Here the strain along [001] under uniaxial stress is varied until the mean nearest-neighbour distance of Cs2MgH2F2 (I4/mmm) lies within 0.0002 Å of 2.2911 Å. Every run uses PBEsol and the program VASP 6.6.1. It should be borne in mind that the computations are limited to -3, -1.5, 0, +1.5 and +3 %.

At 0 % the calculation gives 2.2896 Å. Our value is too low at this stage. Since stretching a crystal usually moves its atoms apart, the next setting to try is +1.5 %, and it gives 2.2911 Å. With 2.2911 Å at +1.5 %, the target of 2.2911 Å is met. In total two runs were needed.